## Films that contain gallium: search by surface energy

Which of the 14 films that contain gallium has a surface energy of 2.27 J/m², to within 0.06 J/m²? Calculations with SevenNet-l3i5 in SevenNet answer this, taking one candidate at a time. Known mean nearest-neighbour distance of the candidates (earlier calculations):

| candidate | crystal structure | film | mean nearest-neighbour distance (Å) |
|---|---|---|---|
| Ga2In2SbAs3(010) | Cm | 4.2 Å | 2.53 |
| AlGa2AsP2(11-20) | P3m1 | 3.9 Å | 2.34 |
| GaAlSb2(11-20) | P3m1 | 11.0 Å | 2.66 |
| AlGaInP3(11-20) | P3m1 | 4.0 Å | 2.35 |
| GaInO3(0001) | R-3 | 18.8 Å | 2.01 |
| SrAl2GaAs(11-20) | P3m1 | 4.2 Å | 2.64 |
| NaLiGa2Te4(100) | I-4 | 10.1 Å | 2.67 |
| Ga2O3(100) | C2/m | 12.1 Å | 1.89 |
| Li4Mg2GaAu(11-20) | R3m | 9.2 Å | 2.72 |
| GaIn2Te2Se(11-20) | P3m1 | 6.3 Å | 2.78 |
| Al5GaN6(10-10) | P31m | 4.7 Å | 1.84 |
| GaCo2As(001) | P2_1 | 4.7 Å | 2.32 |
| Sc3GaIn2N6(100) | C2/m | 4.8 Å | 2.14 |
| Al4GaCo5(110) | P4/mmm | 4.0 Å | 2.44 |

In earlier results for films that contain gallium, the surface energy mostly falls as the mean nearest-neighbour distance rises: a larger mean nearest-neighbour distance goes with a lower surface energy. The candidates are chosen accordingly.

1. AlGa2AsP2(11-20) is calculated first. Its surface energy is 0.59 J/m².
2. Too low. Next: Al5GaN6(10-10), with a smaller mean nearest-neighbour distance (1.84 Å). Result: 2.30 J/m².

This crystal is the one sought, and the search ends after two runs.